Target: band gap of 1.42 eV (tolerance 0.06 eV). Candidates: 10 crystals of space group P3m1. Method: PW91, FLEUR MaX-R8.1, one candidate per run. Before the property calculations, each structure was relaxed with PBEsol.

Known values of mean atomic mass for all candidates:

```
candidate	mean atomic mass (u)
HgPbS2	118.0
Cd2AsCl	83.8
Ga3As2P	65.0
ScAl3N4	22.7
HfVWC3	74.9
Al2InAsP2	50.9
ZnCdSeS	72.2
Al3As2P	43.6
WMoB	96.9
In3As2P	87.5
```

The choice of the next candidate follows a trend seen in earlier results for crystals of space group P3m1: a higher mean atomic mass mostly comes with a smaller band gap.

For ScAl3N4, the first candidate, the calculation gives 3.09 eV. Too high. Next candidate with a higher mean atomic mass: ZnCdSeS (72.2 u), result 0.68 eV. A straight line through the last two results puts the target at a mean atomic mass of about 57.0 u. Of the candidates left, Al2InAsP2 comes nearest, at 50.9 u, and it gives 1.40 eV. This is the crystal being searched for, and the search ends.